There are 10 crystals of four elements to choose from, and the aim is an effective electron mass of 0.36 mₑ, within 0.01 mₑ. Each candidate's effective electron mass is computed separately at the LAK level in VASP 6.6.1. The calculations start from structures that had been relaxed with rev-vdW-DF2. Earlier calculations give the minimum direct gap of each candidate, as listed in the table below.

```
candidate    structure  minimum direct gap (eV)
Zr3Hf2Se3S7       P3m1                      1.4
SnBiSbTe4          R3m                      0.4
GeSn2Se3S3        P3m1                      0.9
Ge4TeSe2S           Pm                      0.9
InAgBrCl          Amm2                      2.4
GeBi2Te2Se2        R3m                      0.9
GeBi2Sb2Te7       P3m1                      0.3
GePbSeS             Pm                      0.7
HfSn2Se3S3        P3m1                      1.7
Pb4TeSe2S           Pm                      0.8
```

Which candidate to try is decided with reference to crystals of four elements, for which earlier work shows that a larger minimum direct gap is mostly accompanied by a larger effective electron mass.

We begin with SnBiSbTe4, which gives 0.11 mₑ. To raise the result, a candidate with a larger minimum direct gap is needed, and Zr3Hf2Se3S7 (1.4 eV) is calculated next, giving 0.72 mₑ. The two most recent results, taken as lying on a straight line, indicate a minimum direct gap of approximately 0.8 eV. Pb4TeSe2S, with 0.8 eV, is closest to this and yields 0.37 mₑ. This is the crystal that was sought, and the search ends after three runs.